We look for the biaxial strain in the (100) plane that gives CdSnO3 (Cm) a volume per atom of 13.131 Å³, to within 0.020 Å³. Each run is a PBE calculation in VASP 6.6.1. Each run must use one of the listed settings. These are -1, 0, +1 and +2 %.

At 0 %, the first run gives 13.289 Å³. We know that stretching a crystal usually gives it more volume. The current value is too high. This points to -1 % as the next setting. The result is 13.126 Å³. Close enough. The target of 13.131 Å³ is reached, and the search ends after two runs. For exactly 13.131 Å³, interpolation between runs gives about -0.97 %.